Tuning the surface energy of AlAs (zinc blende) by thickness of a film with (110) faces

The question for this entry: at which thickness of a film with (110) faces does the surface energy of AlAs (zinc blende) reach 0.836 J/m², within 0.002 J/m²? We answer it with PET-MAD-S 1.6 calculations in UPET. The setup allows runs at 4.1, 8.1, 12.2 and 16.2 Å and at nothing in between.

We start at 12.2 Å and get 0.841 J/m². Above target. To learn which way the value moves, we run at 16.2 Å as well and obtain 0.842 J/m².

The value moved away from the target, so we switch sides and run at 8.1 Å. The result is 0.836 J/m². That is within the tolerance, so the search ends here.